The aim is to find the strain along [001] under uniaxial stress at which the density of states near the Fermi level of RuAs (Pnma) reaches 0.856 states/eV per atom, within 0.010 states/eV per atom. This is determined from LDA calculations in GPAW. The calculations use geometries relaxed earlier with r2SCAN. Only the following settings can be computed: -3, -2, -1 and 0 %.

The first run, at -3 %, gives 0.957 states/eV per atom.

The first run used the setting at one end of the range. Its value was too high. Only settings on one side are left, so -2 % is next. It gives 0.856 states/eV per atom.

This meets the target within the tolerance. The search ends after two runs.